Here the pressure is varied until the volume per atom of GaSe (R3m) comes to 22.37 Å³, allowing 0.10 Å³ either way. Each run is a rev-vdW-DF2 calculation in Quantum ESPRESSO. Runs can be set up at 0, 1.5, 3 and 4.5 GPa, but not at any setting other than these.

At 0 GPa the result is 24.88 Å³.

Here it helps to recall that pressure lowers the volume per atom. The value is currently too high, so the next run uses 3 GPa and gives 22.95 Å³.

The linear estimate from the last two runs is about 3.9 GPa. The nearest setting I can use is 4.5 GPa, and it gives 22.32 Å³.

That counts as a match for the target, and the search is finished after three runs.